# Target maximum zone-centre phonon frequency without LO shift within a set of crystals of space group Cm

Goal: find which of 12 crystals of space group Cm has a maximum zone-centre phonon frequency without LO shift of 693.3 cm⁻¹, within 20.0 cm⁻¹. Candidates are calculated one at a time with PET-OMat-S in UPET.

Earlier calculations have already provided the mean nearest-neighbour distance of every candidate:

```
candidate     mean nearest-neighbour distance (Å)
ZrHf2TiN4                                  2.2200
Ti3NbSi8                                   2.5021
Zr3HfTi2N6                                 2.1991
Si4Ge3Sn2C3                                2.1017
Si3Sn2Pb3                                  2.6185
Ga3In2Sb3As2                               2.6292
Ta2W3MoC6                                  2.2128
Al3B3P2N4                                  1.6871
Zr2Hf2NbN5                                 2.2388
Al5As2P3                                   2.4014
Bi3As                                      2.9053
CoNi2Cu3                                   2.4237
```

Earlier results show that for crystals of space group Cm the mean nearest-neighbour distance and the maximum zone-centre phonon frequency without LO shift mostly move in opposite directions: a larger mean nearest-neighbour distance, a lower maximum zone-centre phonon frequency without LO shift. The choice follows this rule.

We start with ZrHf2TiN4. Its maximum zone-centre phonon frequency without LO shift comes out as 559.9 cm⁻¹.

Below target. The next candidate, Si4Ge3Sn2C3, has a smaller mean nearest-neighbour distance of 2.1017 Å and gives 691.6 cm⁻¹.

Si4Ge3Sn2C3 meets the target with 691.6 cm⁻¹, after two runs.